For MgTe (zinc blende), we search for the biaxial strain in the plane normal to [111] that gives a pressure of −0.94 GPa within 0.03 GPa, using LDA in the unnamed plane-wave code. Runs exist only at the following settings: -2.5, -2.08, -1.67, -1.25, -0.83, +0.42, +1.25, +2.08 and +2.5 %.

The first run, at +2.5 %, gives −1.04 GPa. The current value is too low, and stretching a crystal lowers the pressure in it. The search therefore continues with −0.83 %, where it finds 0.37 GPa. The last two runs, joined by a straight line, point to about +2.26 %. The closest available setting, +2.08 %, gives −0.87 GPa. Between +2.08 % and +2.5 % the result passes the target of −0.94 GPa, but both values stay outside the tolerance and no further setting is available. The best result is −0.87 GPa, at +2.08 %. A straight line through the two results reaches the target at about +2.25 %.